## Search among crystals of space group R3m that contain nitrogen for a target shear modulus

Using GFN1-xTB in tblite 0.8.0, we searched among 16 crystals of space group R3m that contain nitrogen for one whose shear modulus is 133.8 GPa, allowing a deviation of 5.0 GPa, and calculated the candidates one by one. Previous calculations provide the volume per atom for all candidates, which are summarised in the table that follows.

```
candidate  volume per atom (Å³)
B4P3N                    10.487
HfTi3CN3                  9.783
Al4AsP2N                 19.268
Al8As4P3N                20.268
AlGa4As4N                21.253
Si4GePbN8                 9.993
HfTi3C3N                 10.098
In4P3N                   24.356
B4As2PN                  11.102
ZrSi4GeN8                 9.670
HfSi4GeN8                 9.659
GaB4N5                    6.978
Si2PbN4                  10.774
Al2In3P4N                22.599
In5P4N                   24.808
GaB4P2N3                  9.673
```

Within crystals of space group R3m that contain nitrogen, earlier results show the volume per atom and the shear modulus moving in opposite directions for the most part, with a larger volume per atom mostly meaning a lower shear modulus, and this informed the order of the search.

We began with Si2PbN4 and obtained a shear modulus of 113.5 GPa.

Since the value lay below the target, the next candidate was HfSi4GeN8, which has a smaller volume per atom of 9.659 Å³, and its calculation returned 140.3 GPa.

Drawing a straight line through the two most recent results points to a volume per atom of roughly 9.929 Å³. Among the candidates left, Si4GePbN8 lies closest, at 9.993 Å³, and its calculation returned 143.9 GPa.

The result for Si4GePbN8 moved away from the target, contrary to the rule of thumb, so the volume per atom is evidently not all that counts. We continued the search from there. With the value above the target, we moved to B4P3N, whose volume per atom of 10.487 Å³ is larger, and found 133.0 GPa.

With this result the sought crystal had been found, and no further candidates were examined.